Among 9 crystals that contain iron, we seek one with a volume per atom of 11.13 Å³ within 0.20 Å³. The calculations use PBEsol as implemented in VASP, one candidate at a time. Each candidate is listed with its known mean atomic mass.

| candidate | structure | mean atomic mass (u) |
|---|---|---|
| FeAg3 | Pmm2 | 95 |
| MnFeCo3Ni3 | P4mm | 58 |
| FeCu2MoSb2 | P4mm | 87 |
| TiFeTe4 | P2/m | 102 |
| LiLa2FeO6 | R-3 | 44 |
| AlFe | CsCl type | 41 |
| Nb3VFe4Sb4 | P-43m | 87 |
| Fe2Co2NiRu | I4mm | 65 |
| Fe5Ni4 | I4/mmm | 57 |

Earlier results for crystals that contain iron show that a higher mean atomic mass mostly goes with a larger volume per atom. This trend guides the choice of candidates.

The first candidate is Fe5Ni4. Its volume per atom comes out as 10.79 Å³. The value lies below the target, so we move to a higher mean atomic mass. MnFeCo3Ni3 has 58 u and gives 10.52 Å³. MnFeCo3Ni3 departs from the expected trend. Its result lies further from the target. Other factors besides the mean atomic mass must matter. Since the value is below the target, we try Fe2Co2NiRu, with a higher mean atomic mass of 65 u. This gives 11.06 Å³. This crystal is therefore the one sought, and the search ends.